The question was which of 9 crystals of space group I-42m had a mean nearest-neighbour distance of 2.3052 Å, within 0.0100 Å. The mean nearest-neighbour distance was calculated for one candidate at a time with PET-MAD-S 1.6+D3(BJ) in UPET.

The mean atomic mass of each candidate was already known and is listed in the following table.

```
candidate,mean atomic mass (u)
Na3PS4,28.5
Li3PS4,22.5
AgAu2PSe4,106.1
AlGaIn2Sb4,101.7
CdCu2SnSe4,84.3
GaInCu2S4,55.0
CdCu2GeSe4,78.5
K3PS4,34.6
Hf3TiO8,59.3
```

Earlier results for crystals of space group I-42m showed that those with a higher mean atomic mass mostly had a larger mean nearest-neighbour distance, and this guided the choice of candidates.

First, K3PS4 was calculated, with a result of 2.4425 Å. This was too high, so a crystal with a lower mean atomic mass was tried next: Li3PS4, with a mean atomic mass of 22.5 u. It gave 2.1847 Å. A straight line through the last two results placed the target at a mean atomic mass of about 28.2 u. Of the remaining candidates, Na3PS4 came nearest, with 28.5 u, and gave 2.3068 Å. The search therefore ended with this crystal, which came within the tolerance of the target.